For La4InSi4Sn (P4/m), the pressure is sought at which the mean nearest-neighbour distance comes to 2.7599 Å, with a tolerance of 0.0030 Å. Each run uses PBE as implemented in VASP. The available runs are restricted to the settings 0, 1.5, 3, 4.5 and 6 GPa.

The initial run is made at 0 GPa and gives 2.8248 Å. The last value was too high. Because pressure usually brings the atoms closer together, the search continued at 3 GPa, where the value is 2.7838 Å.

From the last two runs, a linear estimate puts the target at approximately 4.7 GPa. The next run is therefore at 4.5 GPa, the nearest setting available, and gives 2.7664 Å. The last step brought the result closer without reaching the target. A further step to 6 GPa gives 2.7507 Å. No setting meets the tolerance. The target of 2.7599 Å lies between the results for the neighbouring settings 4.5 GPa and 6 GPa, but neither is close enough. The nearer of the two is 4.5 GPa, with 2.7664 Å. Linear interpolation between the two results reaches the target at about 5.1 GPa.